We now seek, among 8 crystals that contain oxygen, a crystal with a band gap of 3.25 eV, allowing 0.10 eV. The band gap is obtained with PBE in SIESTA for one candidate after another. The table below lists the formation energy of each candidate, as known from earlier calculations.

```json
[
  {"candidate": "ScSbO4", "structure": "P-4m2", "formation energy (eV/atom)": -2.08},
  {"candidate": "Zr4HfO10", "structure": "I4/m", "formation energy (eV/atom)": -3.43},
  {"candidate": "FeAgSeO", "structure": "R3m", "formation energy (eV/atom)": -0.36},
  {"candidate": "Cs3Rb3Br2O2", "structure": "Fmmm", "formation energy (eV/atom)": -1.49},
  {"candidate": "ZrHf2TiO8", "structure": "I-42m", "formation energy (eV/atom)": -3.49},
  {"candidate": "ScRu2BiO6", "structure": "R3", "formation energy (eV/atom)": -1.51},
  {"candidate": "MnFeO3", "structure": "R3c", "formation energy (eV/atom)": -1.49},
  {"candidate": "MgTiCdSnO6", "structure": "R3", "formation energy (eV/atom)": -2.14}
]
```

Earlier results for crystals that contain oxygen show that those with a higher formation energy mostly have a smaller band gap. This guides the choice of the next candidate.

Starting with MgTiCdSnO6, we find a band gap of 2.30 eV. The value falls short, so we pick Zr4HfO10, whose formation energy is lower at -3.43 eV/atom. It yields 3.29 eV. With this, the crystal that matches the target of 3.25 eV has been found.